**Matching a wanted density with one of the crystals of two elements**

Suppose we need a density of 6.1 g/cm³, within 0.6 g/cm³, and have 12 crystals of two elements to choose from. Using PBEsol in VASP 6.6.1, we calculate the density of one candidate after another.

For guidance we use the mean atomic mass, which is known for all candidates:

```
candidate   structure  mean atomic mass (u)
Ag3O4          P2_1/c                 55.37
B6P              R-3m                 13.69
CaCd2          I4/mmm                 88.30
Li3Cu      Cu3Au type                 21.09
Ta4W3             R3m                182.19
ZnAg7            Pmm2                102.56
ReW3             R-3m                184.43
ZrCu        CsCl type                 77.39
Cr3Pt           Pm-3n                 87.77
AlCu3           Pm-3n                 54.41
B6Bi             R-3m                 39.12
MnAg3      Cu3Au type                 94.64
```

We can use a trend from earlier results: in crystals of two elements, a higher mean atomic mass usually comes with a higher density.

Candidate one is ReW3, and its density is 19.8 g/cm³. This lies above the target. A crystal with a lower mean atomic mass comes next, namely B6Bi (39.12 u), and the result is 6.1 g/cm³. That meets the target: B6Bi gives 6.1 g/cm³. The search took two runs.